Screening crystals that contain tantalum by density

This entry searches 12 crystals that contain tantalum for one whose density is 20.52 g/cm³ to within 0.40 g/cm³. Candidates are calculated one after another with r2SCAN, using the unnamed plane-wave code. The following table lists the candidates with the mean atomic mass of each, taken as known.

```
candidate  structure  mean atomic mass (u)
LuTaO4            Pc                  70.0
Ta2Ge2SnC      I-4m2                 106.3
TaW7            Cmmm                 183.5
Ta3MoN4        P-6m2                  86.9
TaSi5Ge6          C2                  63.1
TaO2          rutile                  71.0
Ta3Al5        P4/mmm                  84.7
TaPt5           C2/m                 192.7
TaWMoP3        P-6m2                  92.3
Ta2VC3          Immm                  74.8
TaNbMo4P6         Cm                  70.3
HfTa3C4       P4/mmm                  96.2
```

Within crystals that contain tantalum, previous results suggest that a higher mean atomic mass usually comes with a higher density, so the mean atomic mass serves as a guide.

The first candidate is TaNbMo4P6, with a calculated density of 7.84 g/cm³.

As the result is too low, the search moves to a higher mean atomic mass and takes TaPt5 (192.7 u), which comes out at 20.62 g/cm³.

This meets the target of 20.52 g/cm³ within the tolerance, so this crystal is the match, after two runs.